The aim is to find the biaxial strain in the (0001) plane at which Zn2CdS3 (P3m1) has a density of 4.20 g/cm³, to within 0.01 g/cm³. The runs use PET-OMat-S in UPET 0.3.1. Only the settings -1.6, -0.8, 0, +0.8 and +1.6 % are available, so the search is limited to these values.

At 0 %, the first result is 4.25 g/cm³. So far the result is too high. We know that stretching a crystal usually lowers its density, so the next run uses +1.6 %. It gives 4.16 g/cm³. The linear estimate from the last two runs puts the target near +0.89 %. We run at +0.8 %, the closest setting available, and get 4.20 g/cm³. The value lies within the tolerance of the target, so no further runs are needed.